Using MACE-MPA-0 in MACE 0.3.16, we determined the pressure required for the volume per atom of InAlN2 (Pmn2_1) to equal 13.02 Å³ within 0.03 Å³. Runs are available at 0, 1.5, 3, 4.5 and 6 GPa and at no other settings.

We began at 6 GPa, which yielded 12.52 Å³.

The next setting, 4.5 GPa, was selected on physical grounds: the value so far was too low, and pressure lowers the volume per atom. This run gave 12.63 Å³.

The last two results, joined by a straight line, point to about -0.8 GPa. A calculation at the nearest available setting, 0 GPa, gave 13.02 Å³.

With this value inside the tolerance, the search was concluded.